The band gap of Ta3SbO10 (Pmm2) depends on the strain along [001] under uniaxial stress. We look for the strain along [001] under uniaxial stress that gives 0.937 eV, within 0.010 eV. For this we run optB88-vdW calculations in SIESTA. The crystal structures were relaxed beforehand with PBEsol. Only a fixed set of settings is available. These are -1.2, 0, +1.2 and +2.4 %.

We start at +2.4 %. The result is 0.861 eV.

The first run used the setting at one end of the range, and its result was too low. Only settings on one side of it are left. The next run uses +1.2 %. It gives 0.936 eV.

The search ends here. At +1.2 % the value is 0.936 eV, which meets the target of 0.937 eV. It took two runs.